Using CP2K with LDA, a series of runs is made to locate the pressure at which the band gap of CaO (rock salt) matches 3.342 eV to within 0.005 eV. It should be borne in mind that the workflow permits runs at 0, 4, 8, 12 and 16 GPa alone.

The first run, at 0 GPa, gives 3.366 eV.

The first run was made at one end of the range of settings, and its value came out too high. Only settings on one side of it therefore remain, so 4 GPa was run next, giving 3.343 eV. The result is within tolerance, which concludes the search.